## A crystal with a chosen electron affinity among films with (11-20) faces

The question was which of 13 films with (11-20) faces comes to an electron affinity of 2.7 eV, within 0.1 eV. I calculated the electron affinity one candidate at a time with revTPSS in VASP. The crystal structures themselves had been relaxed beforehand with r2SCAN.

From earlier calculations, the band gap of each candidate is already known, as the table below shows.

```
candidate          crystal structure             film  band gap (eV)
SnPb2Se3(11-20)                P-3m1            4.3 Å          1.393
AgHF2(11-20)                    R-3m            7.4 Å          2.023
AlInSbP(11-20)                   R3m           10.7 Å          0.841
AlP(11-20)                  wurtzite            3.9 Å          2.351
MgScGaO4(11-20)                  R3m            6.6 Å          3.367
Si3Ge2Sn(11-20)                 P3m1  8.1 Å, H-capped          1.188
LiBC(11-20)                 P6_3/mmc            5.5 Å          0.886
KNO3(11-20)                      R3m           11.0 Å          3.328
HgCdTe2(11-20)                   R3m            9.4 Å          1.100
MgCd2Te2Se(11-20)               P3m1            8.9 Å          1.955
Sn3Te2Se(11-20)                P-3m1            8.7 Å          0.704
InSb(11-20)                 wurtzite            6.9 Å          0.759
ScAl2InN4(11-20)                P3m1            8.3 Å          1.540
```

In earlier results for films with (11-20) faces, the ones with a larger band gap mostly have a smaller electron affinity, so I picked candidates with that in mind.

To begin with I took ScAl2InN4(11-20), which gave 3.1 eV. To bring the value down, the next candidate needed a larger band gap, so I took AlP(11-20) (2.351 eV), which gave 3.7 eV. The rule of thumb failed for AlP(11-20), whose result lay further from the target, so the band gap alone does not settle it. The search continued from that point. Being too high, the result pointed to a crystal with a larger band gap. That was MgScGaO4(11-20), at 3.367 eV, with a result of 2.4 eV. The last two results, joined by a straight line, point to a band gap of about 3.133 eV. Among the remaining crystals KNO3(11-20) is closest, with 3.328 eV, and it gave 2.7 eV. That matches 2.7 eV, so this crystal is the one the search was after.